The task is to find the biaxial strain in the (0001) plane at which K2TaNbO6 (R3m) has a band gap of 3.017 eV, within 0.020 eV. Calculations with r2SCAN in GPAW provide the answer. The structures come from an earlier relaxation with PBE, not with the method used here. For this task, you pick your runs from 0, +1.5, +3 and +4.5 % and from nothing else.

Run one uses 0 % and returns 2.655 eV. Since the first run sits at an end of the available range and falls short of the target, the search continues on the one side that is left. The next run uses +1.5 % and gives 2.787 eV. A linear estimate from the last two runs points to about +4.1 %. You take the closest setting, +4.5 %, and get 3.020 eV. That meets the target within the tolerance. The search ends here, after three runs.